The aim here is to find the share of S replaced by Se for which CdS (zinc blende) has a volume per atom of 28.2 Å³, to within 0.2 Å³. Calculations were carried out with Quantum ESPRESSO 7.5 at the PBEsol level. Runs are available at 0, 25, 50, 75 and 100 % and at no other settings.

The first run, at 75 %, gives 27.3 Å³. The value is too low. A further run at 100 % was needed to determine the direction of the trend, and gives 28.2 Å³. As this falls within the tolerance, the search stops, having taken two runs in total.